At which biaxial strain in the (10-10) plane does CoCu (WC type) reach an in-plane stress of 1.00 GPa, within 0.30 GPa? This is answered with CHGNet 0.3.0 calculations in the chgnet package. Only the settings -1.6, -0.8, +0.8 and +1.6 % are available for calculation.

Run 1 is at −1.6 % and gives −3.37 GPa.

The last result was too low. The relevant physical fact is that more stretching needs more tensile stress. Accordingly, +0.8 % was chosen next. This run gave 1.11 GPa.

The deviation from 1.00 GPa is within the tolerance. In total, the search took two runs.

Exactly 1.00 GPa corresponds to about +0.741 % when interpolated between the runs.